We search 13 crystals that contain copper for a formation energy of -0.4104 eV/atom, within 0.0300 eV/atom. Candidates are calculated one by one with r2SCAN in GPAW. From earlier calculations, the candidates have these mean nearest-neighbour distances:

| candidate | structure | mean nearest-neighbour distance (Å) |
|---|---|---|
| Cu3Ir | Cu3Au type | 2.5945 |
| V3Cu | Cu3Au type | 2.6432 |
| CuW | R-3m | 2.6864 |
| Cu2HgSiO4 | Pmn2_1 | 1.8094 |
| Al3Cu | P-3m1 | 2.6458 |
| In4Cu7Pd | P-3m1 | 2.6279 |
| CuAg3Sn2 | Immm | 2.8046 |
| Cu2Pt | I4/mmm | 2.5312 |
| YAl8Cu4 | I4/mmm | 2.6179 |
| Al4Cu2AsPSe4 | C222 | 2.4005 |
| ZnCdCu4Ge2Se8 | Amm2 | 2.4195 |
| Sc4Cu3Au | Im-3m | 2.8453 |
| CuAgAu2Sn2 | Immm | 2.7529 |

For crystals that contain copper, earlier results show that a larger mean nearest-neighbour distance mostly goes with a higher formation energy. This guides the choice.

The first calculation, for Cu3Ir, gives a formation energy of 0.1125 eV/atom.

We need to come down, so we choose Al4Cu2AsPSe4, whose mean nearest-neighbour distance is smaller, at 2.4005 Å. This gives -0.7246 eV/atom.

With a straight line through the last two results, we expect the target near a mean nearest-neighbour distance of 2.4733 Å. We take ZnCdCu4Ge2Se8 (2.4195 Å) and get -0.4227 eV/atom.

So this crystal is the one. The search took three runs.